This search asks which of 9 hydrogen-doped crystals has a change in volume per atom of -0.567 % to within 0.100 %. Candidates are calculated one by one with PBE, using Quantum ESPRESSO. Here are the distances to the site's neighbours of the candidates, from calculations done before.

\begin{tabular}{lrrr}
\hline
candidate & crystal structure & defect & mean distance to neighbours (Å) \\
\hline
Mg2Zn3CdO6 & P3m1 & H-doped, cell of 36 atoms & 2.16 \\
HfO2 & P2\_1/c & H-doped, cell of 24 atoms & 2.12 \\
Ti2N & I4\_1/amd & H-doped, cell of 30 atoms & 2.10 \\
IrO2 & P4\_2/mnm & H-doped, cell of 24 atoms & 1.93 \\
K2TaBiO6 & Fm-3m & H-doped, cell of 30 atoms & 2.12 \\
CdO & rock salt & H-doped, cell of 32 atoms & 2.43 \\
Na5C3N6 & Im-3m & H-doped, cell of 28 atoms & 1.15 \\
Mg4ZnO5 & C2/m & H-doped, cell of 30 atoms & 2.23 \\
Zr2HfN3 & I4/mmm & H-doped, cell of 30 atoms & 2.31 \\
\hline
\end{tabular}

The choice is guided by a trend seen in earlier results for hydrogen-doped crystals: a larger distance to the site's neighbours mostly means a larger change in volume per atom.

First we calculate H-doped Zr2HfN3 and obtain -0.078 %.

This is too high, so we go to a crystal with a smaller distance to the site's neighbours: H-doped Mg2Zn3CdO6, whose distance to the site's neighbours is 2.16 Å. It gives 1.099 %.

The result for H-doped Mg2Zn3CdO6 moved away from the target, against the rule of thumb. So the distance to the site's neighbours is not all that counts. We continue the search. Since the value is too high, we move to H-doped IrO2, which has a smaller distance to the site's neighbours (1.93 Å). The result is -0.869 %.

A linear estimate from the last two results places the target near a distance to the site's neighbours of 1.97 Å. The closest remaining candidate is H-doped Ti2N, with 2.10 Å. It gives -0.635 %.

This crystal is the one we were looking for.